Problem: which of 11 crystals that contain magnesium has a minimum direct gap of 3.602 eV, within 0.100 eV? We calculate the minimum direct gap one candidate at a time, with PBE in GPAW 26.7.0. The geometries used here come from an earlier relaxation with r2SCAN. Each candidate's mean atomic mass is given below. These values are known before the search begins.

| candidate | structure | mean atomic mass (u) |
|---|---|---|
| Mg2TeS | P4/mmm | 52 |
| MgCd2S3 | Cmc2_1 | 58 |
| Mg4TeSeS2 | Cm | 46 |
| MgSe | zinc blende | 52 |
| MgTi2ZnO6 | C2/c | 28 |
| MgCd2Se3 | Cmc2_1 | 81 |
| MgZrCdGeO6 | R3 | 40 |
| MgCN2 | R-3m | 16 |
| MgHgTeSe | R3m | 108 |
| Mg3CdTe2S2 | Cmm2 | 63 |
| MgGeN2 | R3m | 31 |

Among crystals that contain magnesium, a higher mean atomic mass mostly goes with a smaller minimum direct gap. This is known from earlier results. It helps us choose the next candidate.

First we take MgHgTeSe. Its minimum direct gap is 0.217 eV.

The result falls short of the target. The next candidate should have a lower mean atomic mass. We take Mg4TeSeS2, whose mean atomic mass is 46 u, and obtain 2.028 eV.

Too low. Next comes MgCN2, with a lower mean atomic mass of 16 u. It yields 4.739 eV.

The linear estimate gives a mean atomic mass of 29 u. The best match left is MgTi2ZnO6, at 28 u. The calculation gives 3.575 eV.

The result agrees with the target 3.602 eV within the tolerance. The search ends with this crystal after four runs.